The task is to pick, from 12 films that contain lead, the one whose minimum direct gap is 3.45 eV within 0.07 eV. We work through the candidates one by one, using r2SCAN in VASP 6.6.1. Earlier calculations give the mean nearest-neighbour distance for every candidate, as shown in the following table.

```
candidate         crystal structure    film  mean nearest-neighbour distance (Å)
SnPb4S5(010)                   Immm   5.8 Å                                 2.63
LiGaPb2O6(10-10)              P-31m  18.7 Å                                 2.00
MgPbS2(010)                    Pmmn  17.1 Å                                 2.62
SnPbTe2(110)                 P4/mmm   9.6 Å                                 3.12
SnPb4Te5(11-20)                R-3m   9.1 Å                                 3.04
CdPbTeSe(11-20)                 R3m   8.5 Å                                 2.73
Mg3SnPb2Se6(010)               C2/m  12.4 Å                                 2.68
SnPbTeSe(11-20)                 R3m   8.8 Å                                 2.85
Pb2TeSe(110)                   P4mm   9.5 Å                                 2.94
ZnPbS2(11-20)                   R3m   5.8 Å                                 2.40
PbSO3(010)                   P2_1/m  10.8 Å                                 1.72
Pb2TeS(11-20)                  R-3m  10.9 Å                                 2.91
```

Earlier results tell us something helpful about films that contain lead: those with a larger mean nearest-neighbour distance mostly have a smaller minimum direct gap. We let this guide the search.

We start with ZnPbS2(11-20). The calculation gives 2.24 eV. Too low. The next candidate should have a smaller mean nearest-neighbour distance, so we take PbSO3(010), at 1.72 Å, and get 3.50 eV. This is within the tolerance of the target, so this crystal is the one we were looking for.